For LuYAl2O6 (P-3m1), the pressure giving a lattice parameter c of 11.322 Å, with a tolerance of 0.020 Å, was searched for. The calculations were carried out at the PBEsol level using VASP 6.6.1. For this search, computations are limited to the settings 0, 5, 10 and 20 GPa.

The starting point was 10 GPa, for which 11.222 Å was found. So far the result is too low. It is known that pressure usually shortens the lattice parameters. Accordingly, 5 GPa is chosen as the next setting, and 11.294 Å is obtained. As the last step fell short in the correct direction, the next run was performed at 0 GPa. It gave 11.372 Å. No setting is found that meets the tolerance. The results for the neighbouring settings 0 GPa and 5 GPa enclose the target of 11.322 Å without reaching it closely enough. The best result, 11.294 Å, is recorded for 5 GPa. Linear interpolation gives about 3.2 GPa as the point where the target would be met.